## Which of the crystals that contain magnesium has the wanted effective electron mass: work so far

Which of the 8 crystals that contain magnesium reaches an effective electron mass of 0.9 mₑ, within 0.1 mₑ? We answer this by calculating candidates one at a time with TASK in GPAW. The crystal structures were relaxed beforehand with r2SCAN, a different method from the one used for these values.

Previous calculations supply the minimum direct gap of each candidate. They are summarised in the following table.

| candidate | structure | minimum direct gap (eV) |
|---|---|---|
| MgPbSeS | Pmm2 | 3.0 |
| RbMgSb | P4/nmm | 2.7 |
| MgAg2SnSe4 | I-42m | 1.1 |
| Cs2Mg2SbP | P4mm | 2.5 |
| Mg2HfGeO6 | R3 | 6.1 |
| MgSiO3 | Cm | 3.4 |
| CsMgSb | P4/nmm | 2.4 |
| Mg2SiGeN4 | I-4 | 5.0 |

Earlier results for crystals that contain magnesium show that those with a larger minimum direct gap mostly have a larger effective electron mass. We use this to guide the choice of candidates.

1. We started with MgPbSeS, which gives 0.5 mₑ.
2. That is too low, so the next candidate should have a larger minimum direct gap. We chose Mg2HfGeO6, whose minimum direct gap is 6.1 eV, and it gives 0.9 mₑ.

This crystal is the one we were looking for, so the search stops here.